In this example, the share of I replaced by Br is sought at which the density of Ti2I3Cl3 (Pm) reaches 4.09 g/cm³, within 0.03 g/cm³. The question is answered by calculations with PBE+D3(BJ) in VASP 6.6.1. Calculations can be run only at the following settings: 0, 33.3, 66.7 and 100 %.

A value of 3.76 g/cm³ is found in the first run, which is made at 66.7 %. Since the value is too low and the right direction is not yet known, a second run is made at 0 %. This gives 4.10 g/cm³.

The required accuracy has been reached, and the search is finished with two runs. If the runs are interpolated, exactly 4.09 g/cm³ would be reached at about 2.0 %.